Goal: find the pressure at which Si3N4 (P6_3/m) has a lattice parameter a of 7.5762 Å, give or take 0.0040 Å. Method: PBEsol in Quantum ESPRESSO 7.5. The runs are limited to the following settings: 0, 2.5, 5 and 7.5 GPa.

The first calculation, at 0 GPa, gives 7.6276 Å. Pressure usually shortens the lattice parameters. Given that the value is too high, 5 GPa is the sensible next setting, and it gives 7.5752 Å. Good enough. The search ends here, after two runs in total.